The density of CoRh2O4 (spinel) is calculated at several values of pressure with PBE in Quantum ESPRESSO, until it reaches 7.05 g/cm³ to within 0.01 g/cm³. The settings open to calculation are limited to 0, 2, 4 and 6 GPa.

Starting at 0 GPa, the result is 6.97 g/cm³.

At this stage the result is too low. It is known that pressure raises the density, so the search moved to 2 GPa, which gave 7.05 g/cm³. That is close enough to the target of 7.05 g/cm³, and the search stops after two runs.